### Matching a target density within crystals of space group Pmmm

The search covers 8 crystals of space group Pmmm for a density of 7.361 g/cm³, within 0.200 g/cm³. Each candidate is run separately with PET-OMat-S in UPET 0.3.1.

Known mean atomic mass of the candidates:

```
candidate   mean atomic mass (u)
Y2ScAl3N6                     32
Ti2SiSn                       61
Sc2GaInN4                     41
TaNbCr4C6                     46
NiCuRu2                       81
Al4CoNi2Cu                    43
TiTa2VC4                      64
FeNi2Pt3                     126
```

Since a higher mean atomic mass has mostly meant a higher density for crystals of space group Pmmm in earlier results, the next candidate is picked by its mean atomic mass.

Starting with Y2ScAl3N6, the calculated density is 4.653 g/cm³.

The result is too low. Next comes Ti2SiSn, whose mean atomic mass is higher (61 u). It gives 5.814 g/cm³.

To go up, the next choice is NiCuRu2, whose mean atomic mass of 81 u is higher. It gives 10.644 g/cm³.

Linear estimate: a mean atomic mass of about 67 u. Nearest remaining candidate TiTa2VC4 (64 u), result 10.041 g/cm³.

Search closed without a match. The results so far and the search rule place the wanted crystal at a mean atomic mass between 61 u and 64 u, but none of the untried candidates falls in that range. The closest result was that of Ti2SiSn, at 5.814 g/cm³.